## Target density in crystals that contain titanium: candidate search

Target: a density of 12.2 g/cm³, within 0.1 g/cm³, among 10 crystals that contain titanium. Candidates are calculated one at a time with PBEsol in VASP. Candidates and their known mean atomic mass:

```
candidate   structure  mean atomic mass (u)
Hf3TiN4         Pm-3m                  79.9
ZrTi2PbO6      P4/mmm                  49.0
CaZrTiPbO6       P4mm                  48.2
TiNbC2           R-3m                  41.2
Ti3Al4Mo3        Amm2                  53.9
TiSi3C4           R3m                  22.5
Hf3Ti3N4O6         Cm                  51.9
Ti2GaB       P6_3/mmc                  44.1
Ti6AlGaC2      P4/mmm                  40.8
BaTiFe2O6          R3                  39.3
```

Among crystals that contain titanium, a higher mean atomic mass mostly goes with a higher density, according to earlier results. The search uses this.

The search begins with TiNbC2, which gives 6.5 g/cm³.

That is too low. Next comes a crystal with a higher mean atomic mass: Hf3TiN4, at 79.9 u. It gives 12.2 g/cm³.

This crystal matches the target of 12.2 g/cm³. The search ends after two runs.